### Finding the isotropic strain that gives Ca (fcc) a chosen pressure

At which isotropic strain does the pressure of Ca (fcc) come to −0.9 GPa, within 0.1 GPa? We determine this with PBE in the unnamed plane-wave code. Only the settings -3, -2.5, -2, -1.5, -1, -0.5, +0.5, +1, +1.5, +2, +2.5 and +3 % are open to calculation.

At +1 %, the first run yields −0.5 GPa.

So far the result is too high, and compressing the lattice raises the pressure. The search therefore continues with +2.5 % and obtains −1.1 GPa.

A straight line through the last two runs reaches the target at about +2.00 %. The nearest available setting is +2 %, and it gives −0.9 GPa.

This lies within the tolerance of the target, so the search ends.

The runs described so far appear in the following table in the order of their completion.

```
strain (%)  pressure (GPa)
1                     −0.5
2.5                   −1.1
2                     −0.9
```